## Strain along [1-100] under uniaxial stress needed for a chosen volume per atom in NbWTe4 (P-6m2)

The question is which strain along [1-100] under uniaxial stress gives NbWTe4 (P-6m2) a volume per atom of 26.122 Å³, within 0.010 Å³. It was answered by calculations with rev-vdW-DF2 in VASP. Calculations are available only at the following settings: -1, -0.5, 0, +0.5 and +1 %.

At 0 %, the starting point, the result is 25.993 Å³.

The value so far is too low. Since stretching a crystal usually gives it more volume, the next setting to try is +0.5 %, which gives 26.054 Å³.

A straight-line estimate through the last two runs lands at about +1.06 %. Since +1 % is the nearest available setting, that was run next, giving 26.117 Å³.

That is close enough to the target of 26.122 Å³, and the search ends.